The question here is which of 13 cadmium-doped crystals that contain oxygen has a change in volume per atom of 4.005 %, to within 0.200 %. I calculated the change in volume per atom of the candidates one after another with PBE, using VASP. The distance to the site's neighbours of every candidate is known from earlier calculations and is given in the following table.

```json
[
  {"candidate": "In2O3", "crystal structure": "Ia-3", "defect": "Cd-doped, cell of 40 atoms", "mean distance to neighbours (Å)": 2.2962},
  {"candidate": "AlGa3O6", "crystal structure": "R3", "defect": "Cd-doped, cell of 40 atoms", "mean distance to neighbours (Å)": 2.2175},
  {"candidate": "YAgO2", "crystal structure": "P6_3/mmc", "defect": "Cd-doped, +1.2% biaxial strain in the (0001) plane, cell of 32 atoms", "mean distance to neighbours (Å)": 2.1946},
  {"candidate": "GaIn3O6", "crystal structure": "R3", "defect": "Cd-doped, cell of 40 atoms", "mean distance to neighbours (Å)": 2.2710},
  {"candidate": "AlCuO2", "crystal structure": "R-3m", "defect": "Cd-doped, cell of 28 atoms", "mean distance to neighbours (Å)": 2.2383},
  {"candidate": "Mg4SiSnO8", "crystal structure": "F-43m", "defect": "Cd-doped, cell of 28 atoms", "mean distance to neighbours (Å)": 2.2689},
  {"candidate": "ScAlIn2O6", "crystal structure": "R3", "defect": "Cd-doped, cell of 40 atoms", "mean distance to neighbours (Å)": 2.2426},
  {"candidate": "Cu2O", "crystal structure": "Pn-3m", "defect": "Cd-doped, cell of 24 atoms", "mean distance to neighbours (Å)": 2.2808},
  {"candidate": "Al3GaO6", "crystal structure": "R-3", "defect": "Cd-doped, cell of 40 atoms", "mean distance to neighbours (Å)": 2.1966},
  {"candidate": "Na2TaNbO6", "crystal structure": "R3", "defect": "Cd-doped, cell of 30 atoms", "mean distance to neighbours (Å)": 2.5129},
  {"candidate": "Y3ScO6", "crystal structure": "R3", "defect": "Cd-doped, cell of 30 atoms", "mean distance to neighbours (Å)": 2.3724},
  {"candidate": "GaInO3", "crystal structure": "R-3", "defect": "Cd-doped, cell of 40 atoms", "mean distance to neighbours (Å)": 2.2524},
  {"candidate": "AlAuO2", "crystal structure": "P6_3/mmc", "defect": "Cd-doped, cell of 32 atoms", "mean distance to neighbours (Å)": 2.1886}
]
```

I chose candidates using a trend seen in earlier results for cadmium-doped crystals that contain oxygen: those with a larger distance to the site's neighbours mostly have a smaller change in volume per atom. I began with Cd-doped YAgO2 and found a change in volume per atom of 0.947 %. The result lies below the target, which calls for a smaller distance to the site's neighbours. I took Cd-doped AlAuO2, at 2.1886 Å, and its calculation gave 3.884 %. This matches the target of 4.005 % within the tolerance, so the search ended here after two runs.